# Search over pressure for a target volume per atom of KBrO3 (R3m)

Runs with r2SCAN in VASP were carried out on KBrO3 (R3m) to find the pressure that gives a volume per atom of 15.90 Å³, within 0.10 Å³. Only the settings 0, 1.5, 3 and 4.5 GPa are available for the runs.

A first run was made at 4.5 GPa, giving 14.75 Å³. Because pressure lowers the volume per atom, a value that is too low indicates on which side the next setting should lie. The run is therefore made with 3 GPa. It gives 15.23 Å³. A linear estimate from the last two runs places the target near 0.9 GPa. The closest available setting is 1.5 GPa, where 15.88 Å³ was obtained. The tolerance is met, so the search is ended here.